## Search for a target band gap among crystals that contain magnesium

Which of 13 crystals that contain magnesium has a band gap of 2.1 eV, to within 0.2 eV? The band gap is obtained candidate by candidate from LDA calculations in Quantum ESPRESSO 7.5. The table below lists the mean nearest-neighbour distance of each candidate, taken from earlier calculations.

\begin{tabular}{lrr}
\hline
candidate & structure & mean nearest-neighbour distance (Å) \\
\hline
Mg2RuH6 & Fm-3m & 1.81 \\
Mg2AgSb & Heusler & 2.97 \\
MgSiN2 & Pna2\_1 & 1.81 \\
Ca2MgSO6 & Fm-3m & 1.86 \\
MgTl3 & P6\_3/mmc & 3.26 \\
MgZn & CsCl type & 2.77 \\
Mg3BN3 & P4/mmm & 1.74 \\
Mg2TeSe & Cm & 2.60 \\
MgO & zinc blende & 1.96 \\
Mg2TiO4 & P4\_122 & 1.93 \\
MgCd3Se4 & P-43m & 2.57 \\
MgSn2O5 & Cmcm & 2.00 \\
MgTiO3 & R3c & 1.88 \\
\hline
\end{tabular}

Earlier results for crystals that contain magnesium show that those with a larger mean nearest-neighbour distance mostly have a smaller band gap. This trend guides the choice of candidates.

Calculated first, Mg2TiO4 has a band gap of 3.5 eV.

The value lies above the target. The search therefore moves to MgCd3Se4, with a larger mean nearest-neighbour distance of 2.57 Å, and obtains 0.9 eV.

This is too low, so a crystal with a smaller mean nearest-neighbour distance is taken next: MgSn2O5, whose mean nearest-neighbour distance is 2.00 Å. It gives 2.1 eV.

This crystal thus meets the target of 2.1 eV within the tolerance and ends the search after three runs.